At which biaxial strain in the (001) plane does the density of Ga3As2N (I-4m2) come to 5.648 g/cm³, within 0.007 g/cm³? This is answered with calculations using LDA in SIESTA 5.4.2. The choice is limited to -0.8, 0, +0.8 and +1.6 %, because runs were possible only at these settings.

The first run, at 0 %, gives 5.696 g/cm³. Up to this point the value was too high. It is known that stretching a crystal usually lowers its density, so the search moved to +1.6 % and obtained 5.609 g/cm³.

The last two runs give a linear estimate of about +0.88 %. The nearest setting to this is +0.8 %, where the result is 5.652 g/cm³. This is within the tolerance, so the search ended after three runs.

All of these runs are collected in the following table in the order they were carried out.

```
strain (%)  density (g/cm³)
0                     5.696
1.6                   5.609
0.8                   5.652
```